# Searching among crystals of space group P-3m1 for a chosen density of states near the Fermi level

In this example we have 8 crystals of space group P-3m1 and want to find one whose density of states near the Fermi level is 0.49 states/eV per atom, within 0.01 states/eV per atom. The density of states near the Fermi level is calculated for one candidate at a time, using HISS in the unnamed code.

Earlier calculations have already provided the mean nearest-neighbour distance for every candidate, as shown in the table below.

```
candidate  mean nearest-neighbour distance (Å)
Ti3SbO2                                   2.24
La3Sb2S                                   3.13
Lu3Sb2S                                   2.90
Sc3Sb2S                                   2.79
Ti3NO2                                    2.09
Y3Sb2S                                    2.96
Ti3PO2                                    2.19
Ti3AsO2                                   2.20
```

A helpful pattern comes from earlier results for crystals of space group P-3m1: when the mean nearest-neighbour distance is larger, the density of states near the Fermi level is mostly lower. We use this to decide where to look.

We begin with Ti3PO2, whose density of states near the Fermi level comes out as 0.57 states/eV per atom.

The result is too high. Following our rule, we turn to Ti3SbO2, which has a larger mean nearest-neighbour distance of 2.24 Å, and obtain 0.49 states/eV per atom.

This crystal therefore meets the target of 0.49 states/eV per atom within the tolerance, and the search stops after two runs.